Our question concerns HgSnTeSe (Pmm2): which strain along [010] under uniaxial stress yields a volume per atom of 29.312 Å³ within 0.020 Å³? We proceed by running rSCAN calculations in VASP 6.6.1. Since calculations could be done at 0, +1.5, +3 and +4.5 % only, the question must be answered among these values.

A first calculation at 0 % yields 29.217 Å³.

Because stretching a crystal usually gives it more volume and the current value is too low, the search moves to +3 %. The result there is 29.467 Å³.

From a straight line through the two latest points, the target should lie at roughly +1.1 %. A run at +1.5 %, the nearest setting to this, yields 29.325 Å³.

We have thus reached 29.312 Å³ within the tolerance, and the search finishes here.

Here, in the order they were made, are all the runs discussed above.

```
strain (%)  volume per atom (Å³)
0                         29.217
3                         29.467
1.5                       29.325
```